### Selection of a crystal by minimum direct gap from crystals that contain lead

We screen 13 crystals that contain lead for a minimum direct gap of 1.448 eV, within 0.100 eV, calculating one candidate after another with HSE06 in VASP. Structural relaxation preceded these calculations and was done with PBEsol.

For all candidates, the mean atomic mass is known beforehand:

| candidate | structure | mean atomic mass (u) |
|---|---|---|
| Ba3Pb2 | P4_32_12 | 165.28 |
| Ca2TiPbO6 | Fm-3m | 43.12 |
| Ba2TiPbO6 | P4mm | 62.57 |
| Pb2SeS | P-3m1 | 131.36 |
| ZnPbTeS | R3m | 108.06 |
| BaSrHfPbO6 | P4_2/mmc | 70.66 |
| HgPbSeS | P3m1 | 129.71 |
| Sn2Pb4Bi2O13 | Imm2 | 80.58 |
| MgPbS2 | P3m1 | 73.91 |
| CaTi3Pb2O9 | P4mm | 49.47 |
| NbPb2AsO6 | Pmm2 | 67.82 |
| CdPb3S4 | R-3m | 107.78 |
| Ba2ZrPbO6 | P4/mmm | 66.91 |

For crystals that contain lead, earlier results show that a higher mean atomic mass mostly goes with a smaller minimum direct gap, and the choice of candidates follows this.

First, Ca2TiPbO6 is calculated: 3.768 eV. Since the value exceeds the target, HgPbSeS follows, with a higher mean atomic mass (129.71 u) and a result of 1.352 eV. This is within tolerance of the target, 1.448 eV, so this crystal is the one sought. The search took two runs.